# Search among crystals that contain oxygen for a target volume per atom

To find which of 14 crystals that contain oxygen reaches a volume per atom of 12.99 Å³ within 0.30 Å³, we ran MACE-MPA-0 calculations in MACE, one candidate at a time. The candidates and their already known mean atomic masses were as follows.

| candidate | structure | mean atomic mass (u) |
|---|---|---|
| BaMgSn2O6 | P4/mmm | 49.50 |
| ZrGeO4 | I4_1/a | 37.98 |
| SbO2 | fluorite | 51.25 |
| MnZnO2 | P3m1 | 38.08 |
| Li3BrO | Pm-3m | 23.34 |
| LaScAl2O6 | I-42m | 33.38 |
| MgZn4O5 | P3m1 | 36.58 |
| Ba2TaInO6 | Fm-3m | 66.64 |
| Zn2Al3GaO8 | Cm | 29.24 |
| HgBiO2 | P6_3/mmc | 110.39 |
| Si2CO6 | C222 | 18.24 |
| HfCdCu2O4 | P-3m1 | 60.25 |
| CdPt3O6 | Cmmm | 79.36 |
| HfHgCO | P3m1 | 101.77 |

We used a trend from earlier results for crystals that contain oxygen: those with a higher mean atomic mass mostly have a larger volume per atom.

The first candidate was BaMgSn2O6, and its volume per atom came out as 13.75 Å³.

Since the result was too high, we chose MnZnO2, with a lower mean atomic mass (38.08 u). Its result was 13.24 Å³.

So this was the crystal in question, found after two runs.